This memo describes a search for the biaxial strain in the (0001) plane at which Ge7Sn (P3m1) has an in-plane stress of −1.544 GPa, with a tolerance of 0.300 GPa. The calculations use SevenNet-l3i5 in SevenNet. Only the following settings can be evaluated: -3, -1.5, +1.5 and +3 %.

The first run, at +3 %, gives 2.428 GPa. With the result too high, the next setting is chosen on the side indicated by physics: more stretching needs more tensile stress. The run at +1.5 % returns 1.286 GPa.

The previous step moved toward the target without reaching it. A run further on, at −1.5 %, yields −1.484 GPa. With −1.484 GPa at −1.5 %, the result lies within the tolerance, and the search is concluded after three runs.

A summary of the runs, arranged in the order in which they were made, is given in the following table.

| strain (%) | in-plane stress (GPa) |
|---|---|
| 3 | 2.428 |
| 1.5 | 1.286 |
| −1.5 | −1.484 |